### Search over number of layers for a target ionisation energy of SnS2 (CdI2 type)

At which number of layers does the ionisation energy of SnS2 (CdI2 type) reach 7.08 eV, within 0.01 eV? Calculations with r2SCAN+D3(BJ) in GPAW 26.7.0 answer this. The structures were relaxed with PBE+D3(BJ) before these calculations. The available settings are limited to 1, 2, 3 and 4 layers.

The first run is at 4 layers and gives 6.94 eV. At the extreme setting of the first run, the value is too low. This leaves settings on one side only. The search moves to 3 layers. It gives 6.99 eV. That moved toward the target but stopped short. A run further on, at 1 layer, gives 7.08 eV. This meets the target of 7.08 eV. The search took three runs.